Films that contain gallium with a prescribed electron affinity

Among 10 films that contain gallium, we look for one with an electron affinity of 2.2 eV, to within 0.1 eV. Candidates are calculated one after another with r2SCAN in VASP. The crystal structures had been relaxed with PBEsol beforehand.

Previous calculations provide the band gap of all candidates. They are collected in the following table.

```
candidate,crystal structure,film,band gap (eV)
AlGa3As2P2(11-20),R3m,5.9 Å,0.526
Ga2In3AsP4(010),Imm2,8.1 Å,1.237
GaBSb2(11-20),R3m,8.0 Å,0.443
Al2GaAs3(100),I-4m2,4.0 Å,2.079
Sc2Al5Ga3N10(11-20),–,"8 Å, Sc at the surface",2.732
ScGaN2(11-20),P3m1,10.1 Å,2.317
GaIn4Sb5(100),Imm2,4.6 Å,1.270
GaIn4Sb3As2(11-20),R3m,4.4 Å,1.449
Al2GaSb3(010),Imm2,13.0 Å,0.809
Sc3Ga2N5(100),C2/m,18.0 Å,1.156
```

Within films that contain gallium, earlier results show that candidates with a larger band gap mostly have a smaller electron affinity. The next candidate is chosen accordingly.

1. Al2GaAs3(100) is calculated first and gives 3.7 eV.
2. Too high. Next is a crystal with a larger band gap, namely Sc2Al5Ga3N10(11-20) (2.732 eV), which gives 1.8 eV.
3. The value is below the target. The next candidate, ScGaN2(11-20), has a smaller band gap of 2.317 eV and yields 2.2 eV.

This is the crystal that was looked for. The search took three runs.